## Screening crystals of space group P4/mmm that contain oxygen for a target minimum direct gap

This entry records a search among 13 crystals of space group P4/mmm that contain oxygen for one with a minimum direct gap of 5.99 eV, within 0.10 eV. Candidates are calculated one after another with DD-r2SCANH, using VASP. Structural relaxation was carried out separately, with r2SCAN, before these values were calculated.

Known values of mean atomic mass for the candidates are as follows.

| candidate | mean atomic mass (u) |
|---|---|
| ZrHfPb2O6 | 78.0 |
| LaAl2BiO6 | 49.8 |
| Sr2ZrTiO6 | 41.0 |
| Ba2ZrTiO6 | 51.0 |
| LaLuAl2O6 | 46.4 |
| HfTiPb2O6 | 73.7 |
| HfSnPb2O6 | 80.8 |
| ZrTiPb2O6 | 64.9 |
| Mg5CdO6 | 27.5 |
| Ca2ZrTiO6 | 31.5 |
| Mg2ZrTiO6 | 28.4 |
| Mg5ZnO6 | 23.6 |
| ZrSnPb2O6 | 72.0 |

The choice is guided by earlier results for crystals of space group P4/mmm that contain oxygen: in these, the minimum direct gap is mostly smaller where the mean atomic mass is higher.

First, Sr2ZrTiO6 is calculated: 4.19 eV.

The result falls short of the target, so a crystal with a lower mean atomic mass is needed. Mg5ZnO6, with 23.6 u, gives 7.10 eV.

On a linear estimate, the target corresponds to a mean atomic mass near 30.2 u. Among the remaining crystals Ca2ZrTiO6 is closest, at 31.5 u, and its result is 4.11 eV.

Drawing a straight line through the two latest results gives a mean atomic mass of about 26.5 u. Mg5CdO6, with 27.5 u, is the nearest of those remaining and gives 5.95 eV.

That matches the target of 5.99 eV, and the search stops after four runs.